## Selection of a crystal by bulk modulus from crystals of space group C222

The target was a bulk modulus of 62.6 GPa, within 4.0 GPa, among 8 crystals of space group C222. Calculations used SevenNet-l3i5 in SevenNet, one candidate at a time. Each candidate's mean nearest-neighbour distance, as obtained in earlier calculations, is given in the following table.

```
candidate  mean nearest-neighbour distance (Å)
ZrV3Si8                                  2.527
ZrHf3Si8                                 2.666
CoCuSn8                                  2.711
ZrHfGe2O8                                1.954
ZrTi2NbO8                                2.005
CoNiSn8                                  2.705
Al3SbAs2                                 2.544
Ti3WO8                                   1.960
```

Earlier results for crystals of space group C222 showed that those with a larger mean nearest-neighbour distance mostly had a lower bulk modulus. This trend guided the choice of candidates.

The first calculation, for Ti3WO8, returned 160.8 GPa.

Since the value exceeded the target, ZrHf3Si8 was chosen for its larger mean nearest-neighbour distance of 2.666 Å. Its result was 114.9 GPa.

Too high. A larger mean nearest-neighbour distance was sought, and CoCuSn8, at 2.711 Å, gave 52.5 GPa.

Below target, so the search moved to a smaller mean nearest-neighbour distance: CoNiSn8 (2.705 Å) gave 59.0 GPa.

This crystal met the target, so the search stopped here.